Out of 15 crystals of space group I-4, I want one whose band gap comes to 2.63 eV within 0.10 eV. The calculations use PBEsol in VASP 6.6.1, and I do them for one candidate at a time. The candidates and their mean nearest-neighbour distances, taken from earlier calculations, are listed below.

```json
[
  {"candidate": "MnAlCdAgO4", "mean nearest-neighbour distance (Å)": 1.9306},
  {"candidate": "LiLaMo2O8", "mean nearest-neighbour distance (Å)": 1.8892},
  {"candidate": "BeSe4S", "mean nearest-neighbour distance (Å)": 2.2683},
  {"candidate": "Ca2WMoO8", "mean nearest-neighbour distance (Å)": 1.8959},
  {"candidate": "MgCd2HgTe4", "mean nearest-neighbour distance (Å)": 2.7977},
  {"candidate": "ScGaB2N4", "mean nearest-neighbour distance (Å)": 1.6942},
  {"candidate": "BaCaW2O8", "mean nearest-neighbour distance (Å)": 1.9287},
  {"candidate": "MgHg4S5", "mean nearest-neighbour distance (Å)": 2.4981},
  {"candidate": "Ti2SiGeO8", "mean nearest-neighbour distance (Å)": 1.7671},
  {"candidate": "ZnCdSn2Sb4", "mean nearest-neighbour distance (Å)": 2.7032},
  {"candidate": "KH2N", "mean nearest-neighbour distance (Å)": 1.4706},
  {"candidate": "ZrHfNb2O8", "mean nearest-neighbour distance (Å)": 2.0075},
  {"candidate": "GeSnTe4", "mean nearest-neighbour distance (Å)": 2.6405},
  {"candidate": "HfTiGe2O8", "mean nearest-neighbour distance (Å)": 1.8275},
  {"candidate": "TiSnS4", "mean nearest-neighbour distance (Å)": 2.2877}
]
```

Earlier results for crystals of space group I-4 show that those with a larger mean nearest-neighbour distance mostly have a smaller band gap. This relation guides the choice among the candidates.

The first calculation, for MgCd2HgTe4, gives a band gap of 0.67 eV. The value lies below the target, which points to a smaller mean nearest-neighbour distance. The next candidate is TiSnS4, with 2.2877 Å, and it yields 0.89 eV. Since the result is below the target, I picked a crystal with a smaller mean nearest-neighbour distance: HfTiGe2O8, at 1.8275 Å. It gives 2.67 eV. That is within tolerance of the target, so this is the crystal the search was for.